## Searching among crystals that contain tin for a target density of states near the Fermi level

The aim here is to identify, among 8 crystals that contain tin, a crystal whose density of states near the Fermi level equals 0.206 states/eV per atom within 0.020 states/eV per atom. Candidates are calculated one after another with r2SCAN in VASP. Earlier calculations provide the volume per atom for every candidate, as given in the following table.

| candidate | structure | volume per atom (Å³) |
|---|---|---|
| GeSnPb2 | P-4m2 | 35.25 |
| VRh2Sn | I4/mmm | 15.24 |
| ZrSnS4 | Cmmm | 23.21 |
| Ba2NbSnO6 | I4/m | 14.86 |
| Ni3Cu3Sn2 | R-3m | 13.26 |
| NiAuPd4Sn2 | Pmmm | 15.92 |
| Li2AgSn | F-43m | 17.51 |
| Ni2AgSn | Pmm2 | 14.54 |

For crystals that contain tin, earlier results suggest that a larger volume per atom usually accompanies a lower density of states near the Fermi level, and the candidates are chosen with this in mind.

The first candidate is Ni2AgSn, for which the density of states near the Fermi level comes out as 0.570 states/eV per atom. This result is too high, so a crystal with a larger volume per atom is taken next: ZrSnS4, with a volume per atom of 23.21 Å³. It gives 0.044 states/eV per atom. Since the value falls short of the target, the next candidate should have a smaller volume per atom. The choice falls on Li2AgSn (17.51 Å³), which gives 0.258 states/eV per atom. On the basis of the results obtained so far and the criterion that guided the search, the desired crystal would be expected to have a volume per atom between 17.51 Å³ and 23.21 Å³. None of the remaining candidates falls within this interval, and the search therefore ends without a match. The closest result was that of Li2AgSn, at 0.258 states/eV per atom.